### Adjusting the biaxial strain in the (100) plane to set the mean nearest-neighbour distance of ZnAlInTe2S2 (C2)

At which biaxial strain in the (100) plane does the mean nearest-neighbour distance of ZnAlInTe2S2 (C2) reach 2.4139 Å, within 0.0006 Å? We answer this with r2SCAN calculations in GPAW 26.7.0. The calculations are limited to a fixed set of settings, namely -1.6, -0.8, 0, +0.8 and +1.6 %.

The search begins at 0 %, with a result of 2.4186 Å. So far the value is too high. Since stretching a crystal usually moves its atoms apart, the next run moves to the side that this points to, with −1.6 %, and gives 2.4122 Å. A linear estimate from the last two results puts the target near −1.18 %. We therefore run at −0.8 %, the closest available setting, and obtain 2.4154 Å. This search finds no suitable setting. The closest result is 2.4154 Å, from −0.8 %, and it belongs to the neighbouring pair −1.6 % and −0.8 %, whose results lie on either side of the target of 2.4139 Å without either being within the tolerance. A straight line between them reaches the target at roughly −1.18 %.

For reference, every run described above is collected in the following table, in the order it was carried out.

\begin{tabular}{lr}
\hline
strain (\%) & mean nearest-neighbour distance (Å) \\
\hline
0 & 2.4186 \\
-1.6 & 2.4122 \\
-0.8 & 2.4154 \\
\hline
\end{tabular}